**Data for films that contain sulfur: locating a given ionisation energy**

Which of 11 films that contain sulfur has an ionisation energy of 5.5 eV, within 0.1 eV? To answer this, the ionisation energy is calculated for one candidate at a time with rev-vdW-DF2 in CP2K. Each structure had first been relaxed with PBE. Earlier calculations provide the band gap of every candidate, as listed in the following table.

| candidate | crystal structure | film | band gap (eV) |
|---|---|---|---|
| TlBiSeS(100) | C2/m | 15.1 Å | 0.797 |
| Zn3Cd2S5(11-20) | R3m | 6.0 Å | 2.058 |
| ZnHgS2(11-20) | P3m1 | 4.0 Å | 2.111 |
| AgGaS2(110) | I-42d | 8.2 Å | 1.525 |
| ReMoTe2S2(110) | Imm2 | 10.2 Å | 0.196 |
| Cd3TeS2(11-20) | P-3m1 | 4.0 Å | 1.982 |
| ScInS3(10-10) | P6_3/mmc | 7.2 Å | 0.963 |
| Ge3TeSeS(010) | Cm | 8.0 Å | 0.766 |
| ZrHfSO3(010) | – | 10 Å, S at the surface | 2.350 |
| TaAgS3(110) | Cmcm | 6.6 Å | 0.408 |
| Na3AsS4(001) | P-42_1c | 18.0 Å | 1.555 |

Earlier results for films that contain sulfur show that those with a larger band gap mostly have a higher ionisation energy. This trend, which holds for films that contain sulfur, guides the choice of candidates.

1. First, ReMoTe2S2(110) is calculated, giving an ionisation energy of 4.7 eV.
2. Since the result falls short of the target, ScInS3(10-10) is chosen next for its larger band gap of 0.963 eV. Its value is 6.3 eV.
3. On a straight line through the two latest results, the target corresponds to a band gap of about 0.580 eV. Among the remaining candidates TaAgS3(110) is nearest, with 0.408 eV. Its value is 5.5 eV.

The search ends with TaAgS3(110), whose value of 5.5 eV meets the target of 5.5 eV.